For AlGa2As2P (I-4m2), the biaxial strain in the (100) plane is varied until the density comes within 0.01 g/cm³ of 4.37 g/cm³, with each setting calculated in tblite at the GFN1-xTB level. Runs are possible at the following settings only: -3.6, -2.4, -1.2 and 0 %.

At -1.2 %, a value of 4.30 g/cm³ is obtained in the first run. The next setting is -2.4 %, since the value so far is too low and stretching a crystal usually lowers its density. The run with -2.4 % returns 4.37 g/cm³. This is within the tolerance around the target of 4.37 g/cm³, and the search is ended after two runs.